### Adjusting thickness of a film with (11-20) faces to reach a target mean nearest-neighbour distance in ZrWC2 (P-6m2)

For ZrWC2 (P-6m2), the thickness of a film with (11-20) faces is sought at which the mean nearest-neighbour distance equals 2.094 Å to within 0.002 Å. The calculations employ PET-OMAD-S and were run in UPET. The available settings are limited to 4.6, 6.1, 7.6 and 9.1 Å, and calculations at intermediate values are not possible.

The initial run was made at 9.1 Å and produced 2.134 Å.

The first run used the setting at one end of the range, and its value came out too high. That leaves only the settings on one side, so 7.6 Å is tried next. It gives 2.118 Å.

The direction of the last step was correct, but its size was not sufficient. Proceeding further to 6.1 Å gave 2.095 Å.

The search is therefore complete, having required three runs in total.